# Finding the biaxial strain in the (001) plane that gives Pd2Si (antifluorite) the wanted density of states near the Fermi level

This entry searches for the biaxial strain in the (001) plane at which the density of states near the Fermi level of Pd2Si (antifluorite) is 0.48 states/eV per atom, allowing 0.01 states/eV per atom. PBE calculations in VASP 6.6.1 supply the values. For reference, the settings that can be run are 0, +0.5, +1 and +1.5 %. Values in between cannot be computed directly.

I start at +1 %, which gives 0.51 states/eV per atom. The value is too high, but one point does not show the direction. I try +0.5 % next, which gives 0.55 states/eV per atom.

Linearly, the last two runs point to about +1.38 %. The run at +1.5 %, as close as the settings allow, gives 0.48 states/eV per atom. The target of 0.48 states/eV per atom is now met within the tolerance, so the search ends after three runs.